Matching a required surface energy within a set of films that contain indium

We are looking for a surface energy of 1.55 J/m², within 0.04 J/m², among 10 films that contain indium. The surface energy is calculated for one crystal at a time, with PBEsol in the unnamed code.

The table below lists the mean nearest-neighbour distance of each candidate, known from earlier calculations.

```
candidate          crystal structure    film  mean nearest-neighbour distance (Å)
In2O3(10-11)                    R-3c   9.1 Å                               2.0658
In4Te3(10-11)                   R-3m   3.7 Å                               2.9222
InSn(010)                       C2/m   6.7 Å                               3.1322
AlIn2Sb2As(11-20)               P3m1   8.8 Å                               2.6429
Ga2InAsP2(010)                  Imm2  18.0 Å                               2.3994
InSnBi(100)                     I4mm   3.6 Å                               3.0951
GaInN2(11-20)                   R-3m   9.4 Å                               2.0334
MnInCu4(10-10)                P6_3mc   8.4 Å                               2.5050
InN(10-10)                  wurtzite   9.2 Å                               2.0931
Ga3InSbAs3(010)                   Cm  10.4 Å                               2.4909
```

Among films that contain indium, a larger mean nearest-neighbour distance has mostly gone with a lower surface energy in earlier results, which tells us where to look. The first candidate is InSnBi(100). Its surface energy comes out as 0.45 J/m². This is too low, so a crystal with a smaller mean nearest-neighbour distance is chosen next: In2O3(10-11), with a mean nearest-neighbour distance of 2.0658 Å. It gives 1.54 J/m². This crystal fits the target, and the search is done.